# Finding the strain along [100] under uniaxial stress that gives Zn5Te2Se2S (Imm2) a target band gap

Question: at which strain along [100] under uniaxial stress does the band gap of Zn5Te2Se2S (Imm2) come to 0.94 eV, within 0.01 eV? I answer it with PBEsol calculations in VASP. I have no settings other than -2.4, -1.6, -0.8 and 0 % to work with.

I start at 0 %. It gives 0.98 eV.
I started at one end of the available settings and the value was too high. Every remaining setting lies on one side. With -1.6 % the value is 0.90 eV.
The last two points, joined by a straight line, put the target near -0.80 %. Closest available: -0.8 %. It gives 0.94 eV.
That meets the target of 0.94 eV, and I end the search.